Using GPAW with HSE06@PBE, we search for the biaxial strain in the (11-20) plane at which the minimum direct gap of BaCd2P2 (P-3m1) equals 1.254 eV, allowing 0.020 eV. Before the calculations, the structures were relaxed using r2SCAN. Runs can be performed at -3, -1.5, 0, +1.5 and +3 %, but not at any intermediate setting.

Our first run is at -1.5 % and gives 1.437 eV.

This is too high, and one run does not show which way to go, so we try +1.5 %, which gives 1.242 eV.

This lies within the tolerance, which completes the search.

By interpolation, the setting for exactly 1.254 eV is close to +1.32 %.